Objective: a band gap of 3.8 eV ± 0.2 eV among 11 crystals that contain magnesium. Method: r2SCAN in VASP, one candidate per run. All structures were first relaxed with PBE and then used as input. Values of mean atomic mass, available for all candidates, are given in the following table.

| candidate | mean atomic mass (u) |
|---|---|
| Ba2Mg3Hf2Co2 (P2/m) | 91.4 |
| Mg2HfTiO6 (Pmm2) | 37.1 |
| Mg4SiGeO8 (C2/m) | 23.3 |
| MgZn3CdO5 (R3m) | 41.3 |
| Mg3PbTe2Se2 (R3m) | 86.7 |
| Mg14AlSb (P-6m2) | 30.6 |
| Mg2SeS (R3m) | 39.9 |
| LiMgH3 (R3c) | 6.9 |
| MgZnHg2Te2Se2 (Pmm2) | 113.0 |
| MgZn2N2 (P-3m1) | 36.6 |
| YMg (CsCl type) | 56.6 |

For crystals that contain magnesium, earlier results link a higher mean atomic mass to a mostly smaller band gap. The next candidate is chosen on that basis. The search begins with YMg, for which the result is 0.0 eV. Too low. Moving to a lower mean atomic mass, LiMgH3 (6.9 u) is calculated and yields 4.7 eV. A straight line through the last two results puts the target at a mean atomic mass of about 16.4 u. Of the remaining candidates, Mg4SiGeO8 (23.3 u) is nearest. It gives 3.8 eV. This is the crystal that was looked for, and the search ends.